Search over biaxial strain in the (0001) plane for a set mean nearest-neighbour distance in MnSe (NiAs type)

For MnSe (NiAs type), the biaxial strain in the (0001) plane is varied until the mean nearest-neighbour distance comes within 0.0020 Å of 2.6829 Å. All runs use PBE in GPAW. Runs are available only at -2, -1, 0, +1 and +2 %.

At 0 %, the first result is 2.6728 Å. A value that is too low calls for a change of setting. It is known that stretching a crystal usually moves its atoms apart. This points to +2 %. With +2 %, the value is 2.6961 Å. By a straight line through the last two results, the target lies at about +0.9 %. +1 % is the nearest setting that can be used. It gives 2.6843 Å. That is within the allowed distance from 2.6829 Å. The search is complete.

Runs, in the order performed:

```
strain (%)  mean nearest-neighbour distance (Å)
0                                        2.6728
2                                        2.6961
1                                        2.6843
```